Among 9 crystals of four elements, we seek one whose mean nearest-neighbour distance is 2.8994 Å, within 0.0200 Å. Calculations with rev-vdW-DF2 in Quantum ESPRESSO 7.5 check the candidates one at a time. We already know the mean atomic mass of all candidates. Here it is.

```
candidate	structure	mean atomic mass (u)
Cd3SnTe2Se2	P4mm	108.64
GeSb2Te3Se	R3m	111.13
Na2La2SbCl5	I4/mmm	62.28
Ge8Te3SeS4	Cm	73.19
NbSn2Se3S3	P3m1	73.71
CdSiSbCl	P3m1	74.43
Ta4Ge3Sn4C5	P3m1	92.29
ScGeBiTe4	R3m	119.57
InGe2SbTe5	P3m1	113.32
```

For crystals of four elements, earlier results point one way. When the mean atomic mass is higher, the mean nearest-neighbour distance is mostly larger too. That helps decide which candidate to try.

1. The first candidate is GeSb2Te3Se. Its mean nearest-neighbour distance comes out at 2.9440 Å.
2. Too high. Cd3SnTe2Se2 has a lower mean atomic mass, namely 108.64 u, so it comes next. It gives 2.8816 Å.

That matches the target of 2.8994 Å. The search ends here, after two runs.